We want to know at what strain along [111] under uniaxial stress the density of InP (zinc blende) comes to 4.80 g/cm³, give or take 0.01 g/cm³. To find out, we run PET-MAD-S 1.6+D3(BJ) in UPET. Runs can only be done at the following settings: -2, -1, 0, +1 and +2 %.

The first run, at 0 %, gives 4.77 g/cm³. It helps to remember that stretching a crystal usually lowers its density. Our value is too low, so -2 % is the next setting on the right side, and it gives 4.82 g/cm³.

Fitting a straight line to the last two points gives about -1.2 %. The closest setting we can use is -1 %, with a result of 4.80 g/cm³. That falls within the tolerance, so the search is finished.